## Share of Al replaced by Ga and the density of LiAlS2 (P-4m2)

We search for the share of Al replaced by Ga that brings the density of LiAlS2 (P-4m2) to 2.816 g/cm³ within 0.050 g/cm³, using PBE+D3(BJ) in VASP. The available runs cover 0, 33.3, 66.7 and 100 % and no settings in between.

The first run, at 0 %, gives 2.219 g/cm³. Because the first run sits at an end of the range and falls short, the search continues on the one remaining side. Setting 33.3 % follows and yields 2.527 g/cm³. A linear estimate from the last two results points to roughly 65 %, so the next run goes to 66.7 %, the closest available setting, and returns 2.832 g/cm³. That result meets the tolerance, and the search ends after three runs.